To find where the density of AlBSbP (P3m1) comes to 4.09 g/cm³, within 0.02 g/cm³, we vary the pressure and calculate each setting with PBEsol in VASP 6.6.1. Only the settings 0, 3, 6, 9 and 12 GPa are available for calculation.

Starting at 12 GPa, we get 4.55 g/cm³. The current value is too high. It is known that pressure raises the density, so the search shifts to 6 GPa and finds 4.34 g/cm³. A linear estimate from the last two results points to about -1.1 GPa. We run the closest setting, 0 GPa, and get 4.09 g/cm³. That is within the tolerance, so the search stops here.